We want to find the biaxial strain in the (0001) plane at which SiC (wurtzite) has a band gap of 2.12 eV, to within 0.01 eV. The calculations are done with LDA in FLEUR MaX-R8.1. Structural relaxation was done beforehand, with PBE. Keep in mind that calculations are possible at -1, -0.5, 0, +0.5 and +1 % and at no other settings.

The first run, at 0 %, gives 2.18 eV.

This is too high, and one point alone does not tell us which way to move. The second run, at −0.5 %, gives 2.12 eV.

This lies within the tolerance around the target of 2.12 eV, so the search ends after two runs.